We search 8 crystals that contain phosphorus for one with a band gap of 1.84 eV to within 0.05 eV. Candidates are calculated one after another using PBEsol0 in VASP 6.6.1. The crystal structures had been relaxed with PBE before these calculations. Each candidate's mean atomic mass is available beforehand and is shown below.

```
candidate     structure  mean atomic mass (u)
In6SbAs2P3         P31m                    88
PbSbPO6            P312                    51
Al4Ga2Sb4AsP       P3m1                    70
Al2Ga4As3P3        P3m1                    54
Ga2AsP             P3m1                    61
Ga4In2As3P3          Cm                    69
B2PN                R3m                    17
In3SbP2           I-4m2                    88
```

For crystals that contain phosphorus, earlier results indicate that the band gap is mostly smaller when the mean atomic mass is higher. The search makes use of this. The first candidate is Al2Ga4As3P3, with a band gap of 2.26 eV. Because this is too high, the search moves to Ga2AsP, a crystal with a higher mean atomic mass of 61 u. Its result is 2.20 eV. Since the result is too high, the next candidate should have a higher mean atomic mass. We choose Ga4In2As3P3, with 69 u, and obtain 1.90 eV. From the last two results, a linear estimate suggests a mean atomic mass of about 71 u. We therefore calculate Al4Ga2Sb4AsP, whose mean atomic mass of 70 u is the closest left, and obtain 1.38 eV. For the wanted crystal, the guiding rule and the computed results point to a mean atomic mass in the range from 69 u to 70 u. None of the candidates not yet tried lies within that range, and so the search stops after the four runs. The nearest value we obtained was 1.90 eV, for Ga4In2As3P3.